Exercise: the pressure that gives In2AgAu2 (P3m1) a chosen density

Exercise: at which pressure does the density of In2AgAu2 (P3m1) reach 12.35 g/cm³, within 0.04 g/cm³? Calculations with PBE+D3(BJ) in VASP 6.6.1 answer this. We may compute the crystal at 0, 2, 4 and 6 GPa and at no other setting.

The first run, at 0 GPa, gives 12.00 g/cm³. Because pressure raises the density, a result that is too low calls for 4 GPa next. It gives 12.61 g/cm³.

Drawing a straight line through the last two points puts the target near 2.3 GPa. We run the nearest setting, 2 GPa, and get 12.33 g/cm³. This lies within the tolerance, so the search ends after three runs.